**Finding the pressure at which TiNbSiGe (Pmmm) reaches a given mean nearest-neighbour distance**

At what pressure does the mean nearest-neighbour distance of TiNbSiGe (Pmmm) reach 2.5774 Å, to within 0.0020 Å? We answer this with calculations using PBEsol in VASP 6.6.1. The setting cannot be varied freely here, because results can be obtained at 0, 2.5, 5 and 10 GPa and at no other values.

Our first run is made at 0 GPa, and it gives 2.6141 Å. At this stage the value is too high. It is known that pressure usually brings the atoms closer together, and so the setting 5 GPa should bring the value closer to the target. The run gives 2.5957 Å. Drawing a straight line through the last two results, we expect the target near 10.0 GPa. We therefore run at 10 GPa, the closest setting available, and obtain 2.5788 Å. Since this is close enough to the target of 2.5774 Å, no further runs are needed.